Among 15 crystals of space group R3c, the aim is to find one with a minimum direct gap of 1.19 eV, within 0.10 eV, by calculating the minimum direct gap with r2SCAN in the unnamed plane-wave code for one candidate after another. For each candidate, earlier calculations give the volume per atom shown in the table.

| candidate | volume per atom (Å³) |
|---|---|
| LiTaS3 | 19.152 |
| GaInO3 | 10.991 |
| ZnGeO3 | 9.480 |
| Ag3PO4 | 13.663 |
| VAgS3 | 18.929 |
| NaBiO3 | 13.163 |
| LiSbS3 | 20.201 |
| ScCrO3 | 10.513 |
| ScInC3N6 | 13.812 |
| AlInO3 | 10.173 |
| NaNbS3 | 21.810 |
| NaNbO3 | 11.970 |
| GaInC3N6 | 12.681 |
| NbAgS3 | 20.659 |
| MgZrO3 | 11.493 |

Since earlier results for crystals of space group R3c show a larger volume per atom mostly going with a smaller minimum direct gap, the candidates are chosen accordingly. Calculated first, LiSbS3 gives 0.77 eV. Next, because the value is too low, comes LiTaS3, whose volume per atom of 19.152 Å³ is smaller. Its result is 1.24 eV. Since this is within the tolerance of the target value, this crystal is the one that was looked for, found after two runs.